This search determines the pressure that brings the elastic constant C12 of AuSn (NiAs type) to 82.5 GPa, within 0.6 GPa. Calculations use PET-OMAD-S and are performed in UPET. Runs are available only at the following settings: 0, 0.5, 1, 1.5 and 2 GPa.

The first run is made at 0 GPa and gives 69.9 GPa. Run 1 was made at an extreme setting, and its result was too low. The search therefore continues on one side only, with 1 GPa. Result: 76.3 GPa. From a linear estimate the target lies at about 1.97 GPa. At 2 GPa, the nearest available setting, the value is 82.8 GPa. The result agrees with the target of 82.5 GPa within the tolerance. The search is complete after three runs.